In this exercise, the minimum direct gap of 10 crystals that contain fluorine is calculated one at a time with LAK in VASP until one comes within 0.200 eV of 8.057 eV. Before starting, look at the formation energy of the candidates, which earlier calculations provide:

| candidate | structure | formation energy (eV/atom) |
|---|---|---|
| CaHF | half-Heusler | -2.502 |
| KMgF3 | cubic perovskite | -3.691 |
| CsSnF3 | R3c | -2.791 |
| RbMgF3 | cubic perovskite | -3.656 |
| LaLuF6 | P2/m | -4.498 |
| KSrGeO3F | P-6m2 | -2.392 |
| BaZnAsF | P4/nmm | -2.133 |
| KF | rock salt | -3.031 |
| CsPbF3 | R3c | -2.867 |
| PbBIF4 | F-43m | -2.463 |

To pick the next candidate, we use a trend seen in earlier results for crystals that contain fluorine: a higher formation energy mostly comes with a smaller minimum direct gap.

As a first candidate, CaHF gives 5.656 eV. The result is too low, so the search moves to a lower formation energy. For KF, with -3.031 eV/atom, the value is 6.715 eV. The last two results, joined by a straight line, point to a formation energy of about -3.701 eV/atom. Of those left, KMgF3 with -3.691 eV/atom is nearest. It yields 8.659 eV. Taking a straight line through the last two points, the target falls at a formation energy of about -3.487 eV/atom. Nearest among the rest is RbMgF3 at -3.656 eV/atom, giving 8.554 eV. After four runs, the search stops without a match. The results so far and the rule behind the search say that the wanted crystal should have a formation energy between -3.656 eV/atom and -3.031 eV/atom. None of the untried candidates falls in that range. The closest result was that of RbMgF3, with 8.554 eV.